# Finding the biaxial strain in the (010) plane that gives Ga2O3 (C2/m) its wanted volume per atom

The aim is to find the biaxial strain in the (010) plane at which Ga2O3 (C2/m) attains a volume per atom of 11.104 Å³, to within 0.010 Å³. Calculations with GFN1-xTB in tblite provide the answer. Only the settings -0.5, 0, +0.5 and +1 % enter the calculations, so the answer must come from among them.

We begin at 0 % and obtain 11.182 Å³. The search now has a value that is too high. Because stretching a crystal usually gives it more volume, it turns to -0.5 %, and this run produces 11.106 Å³. This is within the tolerance of the target value, so the search ends.